**Locating a prescribed band gap within crystals that contain yttrium**

The aim is to find, among 10 crystals that contain yttrium, one with a band gap of 0.84 eV, within 0.20 eV. Candidates are calculated one after the other with LAK in VASP. The crystal structures were relaxed beforehand with PBEsol.

Known beforehand for all candidates is the mean atomic mass, given here:

```
candidate          mean atomic mass (u)
YBi2 (Cmce)                         169
YAlO3 (Pnma)                         33
YBi (rock salt)                     149
YSc2AlN4 (Pmm2)                      33
YCo2Si2 (I4/mmm)                     53
LaYO3 (P3m1)                         55
Y3MgTl2 (P-3m1)                     117
YRe2SiC (Cmcm)                      100
LuYAl2O6 (P4/mmm)                    41
YScAlN3 (Amm2)                       34
```

The choice of the next candidate follows a trend from earlier results for crystals that contain yttrium: where the mean atomic mass is higher, the band gap is mostly smaller.

The search starts with YAlO3, which gives 6.52 eV. Too high. A crystal with a higher mean atomic mass is chosen, YBi (149 u), and gives 0.00 eV. Too low. A crystal with a lower mean atomic mass is chosen, YRe2SiC (100 u), and gives 0.00 eV. This is too low, so the next candidate has a lower mean atomic mass: YCo2Si2, with 53 u. It gives 0.00 eV. The result falls short of the target. Next comes YScAlN3, whose mean atomic mass is lower at 34 u. Result: 1.02 eV. This matches 0.84 eV within the tolerance. The search ends here.